Which of 14 films with (100) faces has a density of states near the Fermi level of 1.279 states/eV per atom, within 0.030 states/eV per atom? I calculated the density of states near the Fermi level with r2SCAN+SOC in the unnamed code, one candidate at a time. Earlier calculations give the mean nearest-neighbour distance of all candidates, as listed below.

| candidate | crystal structure | film | mean nearest-neighbour distance (Å) |
|---|---|---|---|
| YScSb(100) | P4/nmm | 6.4 Å | 3.06 |
| Ir2SO3(100) | – | 9 Å, S at the surface | 2.00 |
| Zr2WSi2(100) | P4/mbm | 13.3 Å | 2.57 |
| Cu2AgSn(100) | – | 7 Å, Cu at the surface | 2.64 |
| Hf2In5(100) | P4/mbm | 5.1 Å | 3.03 |
| TiMo8(100) | I4/mmm | 9.4 Å | 2.61 |
| VRh8(100) | I4/mmm | 8.0 Å | 2.57 |
| YCu2Si2(100) | I4/mmm | 3.9 Å | 2.45 |
| Ta8W(100) | I4/mmm | 19.6 Å | 2.78 |
| IrO2(100) | – | 9 Å, O at the surface | 1.95 |
| Ta4W(100) | I4/m | 7.3 Å | 2.72 |
| LaMg2Zn2(100) | I4/mmm | 8.6 Å | 2.73 |
| RuSn2(100) | I4/mcm | 9.5 Å | 2.67 |
| BaAg2Ge2(100) | I4/mmm | 4.6 Å | 2.69 |

Among films with (100) faces, earlier results show that those with a larger mean nearest-neighbour distance mostly have a higher density of states near the Fermi level. I used this to guide the choice. I started with YCu2Si2(100), which gives 0.334 states/eV per atom. Too low, so I looked for a larger mean nearest-neighbour distance and took Hf2In5(100) (3.03 Å). The result is 0.654 states/eV per atom. The result lies below the target, so the next candidate was YScSb(100), with a larger mean nearest-neighbour distance of 3.06 Å. Its result is 1.269 states/eV per atom. So this is the crystal that the search was meant to find, reached after three runs.